Question: at which thickness of a film with (110) faces does the electron affinity of AlN (zinc blende) reach 3.19 eV, within 0.03 eV? Calculations with WC in GPAW answer it. The accessible settings are limited to 4.7, 7.8, 10.9 and 14 Å.

A first run at 4.7 Å yields 3.59 eV. The value from the first run, taken at an end of the range, is too high. This leaves the settings on one side only, and 7.8 Å comes next, giving 3.19 eV. That is within the tolerance. The search stops here, after two runs.